I am searching for the pressure that brings the density of NiRuGe2 (P2_1) to 9.61 g/cm³, within 0.03 g/cm³. Each run is a PBE calculation in the unnamed plane-wave code. Runs are possible at 0, 4, 8 and 12 GPa and at no other setting.

At 0 GPa the result is 9.17 g/cm³. The current value is too low, and pressure raises the density. That points me to 8 GPa, which came out at 9.59 g/cm³. That matches 9.61 g/cm³ within tolerance. Done.